At which biaxial strain in the (100) plane does SiO2 (rutile) attain a strain normal to the plane of 0.7 %, to within 0.1 %? This was determined from BKS calculations performed with LAMMPS. Calculations are available only at the following settings: -1.6, -0.8, +0.8 and +1.6 %.

At +0.8 %, the calculation gives -0.6 %. It is known that a crystal that is stretched in a plane usually gets thinner across it. As the value so far was too low, the search moved to -1.6 %, where the result was 1.3 %. A straight line through the last two runs reaches the target at about -0.84 %. The nearest available setting, -0.8 %, gives 0.7 %. The result is within the tolerance, so no further runs were required.

For reference, all calculations are collected below in the sequence in which they were carried out.

```json
[
  {"strain (%)": 0.8, "normal strain (%)": -0.6},
  {"strain (%)": -1.6, "normal strain (%)": 1.3},
  {"strain (%)": -0.8, "normal strain (%)": 0.7}
]
```